The aim is to identify, among 10 crystals that contain europium, a crystal with a mean nearest-neighbour distance of 2.5028 Å within 0.0400 Å, calculating the mean nearest-neighbour distance of one candidate after another with PET-OMat-S in UPET.

What is known beforehand is the mean atomic mass of each candidate, as given below.

```
candidate	structure	mean atomic mass (u)
Eu4HgSnS6	P-3m1	93
EuPbTe2	R-3m	154
EuAl3Ga	I4mm	61
EuIrGe3	I4mm	112
EuPd2Sn2	P4/nmm	120
LaEuP2O8	I-4m2	40
SrEuHfSnO6	F-43m	63
EuGeN2	P3m1	63
EuRhGe3	I4mm	95
EuCoGe3	I4mm	86
```

Among crystals that contain europium, a higher mean atomic mass has generally gone together with a larger mean nearest-neighbour distance in earlier results, which helps to decide which candidate to try.

Starting with EuIrGe3, the calculation gives 2.6049 Å.

To bring the result down, a crystal with a lower mean atomic mass is needed, and EuRhGe3, with a mean atomic mass of 95 u, gives 2.5955 Å.

Since the result lies above the target, the next candidate should have a lower mean atomic mass. The crystal EuCoGe3, with 86 u, gives 2.4820 Å.

This result lies within the tolerance, and the crystal is the one sought.